# Search for the biaxial strain in the (0001) plane that gives Zn2PCl (P3m1) a target density

The biaxial strain in the (0001) plane is to be found at which Zn2PCl (P3m1) has a density of 3.55 g/cm³, within 0.01 g/cm³. Calculations are done with PBE+D3(BJ) in VASP 6.6.1. Only the settings 0, +1, +2 and +3 % can be used for runs.

The search begins at 0 %, which gives 3.70 g/cm³. So far the result is too high. It is known that stretching a crystal usually lowers its density. The next setting was therefore +1 %, which gave 3.64 g/cm³. The last change moved toward the target without reaching it. At +3 %, further along, 3.55 g/cm³ is obtained. The target is reached within the tolerance, and the search is stopped.